To identify which of 15 crystals of space group I-4m2 has a minimum direct gap of 3.368 eV within 0.100 eV, we compute the minimum direct gap of individual candidates sequentially with LAK in VASP 6.6.1.

For each candidate, the volume per atom has been determined in earlier calculations. These values are collected below.

<table>
<tr><th>candidate</th><th>volume per atom (Å³)</th></tr>
<tr><td>Hf2TiSiO8</td><td>11.57</td></tr>
<tr><td>Si5Ge</td><td>20.93</td></tr>
<tr><td>MgScS2I</td><td>27.39</td></tr>
<tr><td>HfTiSi2O8</td><td>10.35</td></tr>
<tr><td>Zn3SeS2</td><td>21.44</td></tr>
<tr><td>MgScSe2I</td><td>30.49</td></tr>
<tr><td>Al2GaAs3</td><td>23.68</td></tr>
<tr><td>AlIn2As3</td><td>27.67</td></tr>
<tr><td>Si9Sn</td><td>21.78</td></tr>
<tr><td>Al2BP3</td><td>17.64</td></tr>
<tr><td>In5As4P</td><td>29.26</td></tr>
<tr><td>Y2CuPSe2</td><td>29.29</td></tr>
<tr><td>NbGaO4</td><td>12.66</td></tr>
<tr><td>ScNbSi2O8</td><td>10.55</td></tr>
<tr><td>In5AsP4</td><td>27.31</td></tr>
</table>

For crystals of space group I-4m2, prior data suggest that the volume per atom and the minimum direct gap move in opposite directions: a larger volume per atom mostly coincides with a smaller minimum direct gap. This relation is used to guide the search.

Calculation of the minimum direct gap of Al2BP3, the first candidate, gives 1.736 eV. The result being too low, the search proceeds to ScNbSi2O8, whose volume per atom of 10.55 Å³ is smaller. It returns 3.432 eV. This crystal is therefore the one sought, and the search ends after two runs.